### Searching films that contain antimony for a target electron affinity

Among 12 films that contain antimony, we look for an electron affinity of 4.60 eV, with a tolerance of 0.06 eV. The electron affinity is calculated with PBEsol in GPAW, one crystal after another.

For each candidate the band gap is already known from earlier calculations:

| candidate | crystal structure | film | band gap (eV) |
|---|---|---|---|
| Ga2InSbAs2(100) | Imm2 | 4.2 Å | 1.3 |
| NaSb(001) | P2_1/c | 5.5 Å | 1.2 |
| GaIn2SbAs2(100) | Imm2 | 6.5 Å | 0.3 |
| Al6SbAsP4(010) | Cm | 11.9 Å | 0.6 |
| Cd4SbPCl2(11-20) | – | 9 Å, Sb at the surface | 0.7 |
| Al2Ga3Sb4As(010) | Cm | 4.3 Å | 1.3 |
| InAlSb2(11-20) | P3m1 | 4.5 Å | 1.4 |
| SrCdSbF(100) | P4/nmm | 4.4 Å | 0.4 |
| Sb4AsPS4(010) | Cm | 7.9 Å | 0.3 |
| AlB2Sb2As(11-20) | P3m1 | 7.6 Å | 0.4 |
| Ga3Sb2As(100) | I-4m2 | 8.4 Å | 0.4 |
| AlSb(10-10) | wurtzite | 3.8 Å | 1.9 |

Earlier work on films that contain antimony shows that their electron affinities mostly fall as their band gaps grow, so the band gap of a candidate is a fair guide to its electron affinity. First we calculate NaSb(001) and obtain 2.48 eV. We need a higher value, so we choose Sb4AsPS4(010) with its smaller band gap of 0.3 eV. It gives 4.92 eV. Since the value is too high, we move to Al6SbAsP4(010), which has a larger band gap (0.6 eV). The result is 4.55 eV. So this is the crystal that matches the target of 4.60 eV, and the search ends.